The following runs, performed with r2SCAN+rVV10 in VASP, seek the biaxial strain in the (0001) plane that brings the band gap of Se (P3_221) to 1.01 eV, with a tolerance of 0.01 eV. Calculations are available only at the following settings: -1, -0.5, 0, +0.5 and +1 %.

Starting at 0 %, the value obtained is 1.05 eV. Being too high, this value calls for a second run, since the direction cannot be inferred from one point. At +0.5 % the result is 1.09 eV. The straight line defined by the last two runs meets the target at approximately -0.50 %. The next run is therefore made at -0.5 %, the nearest available setting, giving 1.01 eV. This value meets the target of 1.01 eV within the tolerance, which concludes the search.